Biaxial strain in the (100) plane as a control on the density of Bi4AsTe4Cl (C2/m)

Using PET-MAD-S 1.6+D3(BJ) in UPET, we look for the biaxial strain in the (100) plane that brings the density of Bi4AsTe4Cl (C2/m) to 7.48 g/cm³, allowing a tolerance of 0.01 g/cm³. No settings other than -3, -2, -1 and 0 % were considered in the runs.

Starting at 0 %, the result is 7.41 g/cm³.
The current value is too low, and the physics offers a clear guide here: stretching a crystal usually lowers its density. Following this, the search turns to -1 %, where the value is 7.48 g/cm³.
That result is close enough to the target, so no further runs are needed. In total the search took two runs.